# Selecting from crystals that contain gallium by mean nearest-neighbour distance

This search identifies, among 11 crystals that contain gallium, a crystal whose mean nearest-neighbour distance equals 1.97 Å within 0.03 Å, calculating one candidate at a time (r2SCAN, the unnamed code).

The mean atomic mass, already known, is listed for each candidate:

| candidate | structure | mean atomic mass (u) |
|---|---|---|
| GaAl3As4 | Pm-3m | 56.29 |
| Ga3InSb4 | Amm2 | 101.38 |
| Ga2Co3GeSn | C2/c | 72.51 |
| Sc2Ga2As3N | I4/mmm | 58.52 |
| Ga4AsP3 | Cm | 55.84 |
| AlGa2Sb2As | C222_1 | 80.81 |
| MgGaInO4 | R3m | 38.98 |
| GaAl3N4 | Amm2 | 25.84 |
| Ga2SbN | R3m | 68.80 |
| Ga2InN3 | C222_1 | 49.38 |
| LuGa5Co | P4/mmm | 83.22 |

Earlier results for crystals that contain gallium show that a higher mean atomic mass mostly goes with a larger mean nearest-neighbour distance, which guides the choice.

First, GaAl3As4 is calculated: 2.64 Å. Too high. A lower mean atomic mass is needed, so GaAl3N4 (mean atomic mass 25.84 u) is calculated, giving 1.88 Å. The value is too low. Ga2InN3, with a higher mean atomic mass (49.38 u), gives 1.99 Å. This is the crystal sought, found after three runs.